### Search among crystals with the antifluorite structure for a crystal with a set Fermi velocity

It is to be found which of 12 crystals with the antifluorite structure reaches a Fermi velocity of 2.5 ×10⁵ m/s to within 0.4 ×10⁵ m/s. For this, r2SCAN calculations in the unnamed plane-wave code are run on one candidate at a time.

The following table lists the mean nearest-neighbour distance of the candidates, taken from earlier calculations.

```
candidate  mean nearest-neighbour distance (Å)
V2Ni                                     2.402
Sn2C                                     2.733
Cd2Ge                                    2.828
Zn2Si                                    2.529
Al2Pt                                    2.556
In2Pt                                    2.773
Si2Sn                                    2.820
Ir2Sb                                    2.607
Cu2O                                     2.205
Ag2Sn                                    2.803
Hf2Ni                                    2.676
Ga2Pt                                    2.568
```

In choosing candidates, use is made of earlier results for crystals with the antifluorite structure, in which a higher Fermi velocity was mostly found where the mean nearest-neighbour distance was larger. A first calculation was made for Al2Pt, giving 10.4 ×10⁵ m/s. That is too high, so the next candidate should have a smaller mean nearest-neighbour distance: V2Ni, with a mean nearest-neighbour distance of 2.402 Å. It gives 2.5 ×10⁵ m/s. The result matches the target, 2.5 ×10⁵ m/s, and this crystal is accepted. The search is completed after two runs.